Using r2SCAN+D3(BJ) in VASP 6.6.1, we search for the biaxial strain in the (111) plane that gives CdTe (zinc blende) a mean nearest-neighbour distance of 2.8281 Å, within a tolerance of 0.0004 Å. Only the settings 0, +0.75, +1.5 and +2.25 % can actually be computed here.

The first run, at +2.25 %, gives 2.8334 Å.

The current value is too high. From physics, stretching a crystal usually moves its atoms apart, so the search moves on to +0.75 %. The result is 2.8280 Å.

That is within the tolerance, so the search ends here after two runs.